Question: at which pressure does the entropy at 298 K of AuSn (NiAs type) reach 48.17 J/(K·mol of atoms), within 0.05 J/(K·mol of atoms)? We answer this with PBEsol calculations in VASP. The list of possible settings is fixed: 0, 0.5, 1, 1.5 and 2 GPa. Runs at other settings are not possible.

At 0 GPa, the first calculation gives 48.73 J/(K·mol of atoms).

Run one sat at the edge of the available settings. The value it gave was too high. So the search can only move one way from here. Next up is 1 GPa, which gives 48.19 J/(K·mol of atoms).

At 1 GPa, the result of 48.19 J/(K·mol of atoms) is close enough to 48.17 J/(K·mol of atoms). We stop here after two runs.